Pressure and the lattice parameter a of BaSe (rock salt)

At which pressure does the lattice parameter a of BaSe (rock salt) reach 6.491 Å, within 0.010 Å? PET-OMat-S calculations in UPET 0.3.1 are used to find out. Runs are available only at 0, 1, 2 and 4 GPa.

The first run, at 0 GPa, gives 6.687 Å. Because pressure usually shortens the lattice parameters, a value that is too high calls for a move toward 2 GPa. That run gives 6.575 Å. A straight line through the last two runs reaches the target at about 3.5 GPa. The nearest available setting, 4 GPa, gives 6.485 Å. The result matches the target of 6.491 Å within the tolerance, so the search stops after three runs.